Reaching a set lattice parameter a in AlGaIn2Sb4 (Pmm2) by changing the share of Sb replaced by As

Target: a lattice parameter a of 4.476 Å for AlGaIn2Sb4 (Pmm2), with a tolerance of 0.020 Å. We vary the share of Sb replaced by As and calculate each case with PBEsol in VASP 6.6.1. The available runs are at 0, 25, 50, 75 and 100 % only.

The first run, at 50 %, gives 4.298 Å. The value falls short, but one run gives no direction. At 0 % we get 4.484 Å. That is within the tolerance, so the search stops here. Exactly 4.476 Å lies, by interpolation, at about 2.2 %.